**Search over biaxial strain in the (10-10) plane for a target mean nearest-neighbour distance in ScInO3 (R3c)**

Using MACE with MACE-MPA-0, we locate the biaxial strain in the (10-10) plane at which ScInO3 (R3c) reaches a mean nearest-neighbour distance of 2.086 Å to within 0.001 Å. The available settings are limited to -1, -0.5, 0, +0.5 and +1 %.

The first run, at +0.5 %, gives 2.098 Å. So far the result is too high. From physics, stretching a crystal usually moves its atoms apart. This points to -0.5 %, and the run gives 2.091 Å. From a straight line through the two most recent runs, the target lies at roughly -1.21 %. At -1 %, the closest available setting, we find 2.086 Å. The result meets the target of 2.086 Å within the tolerance, so the search stops after three runs.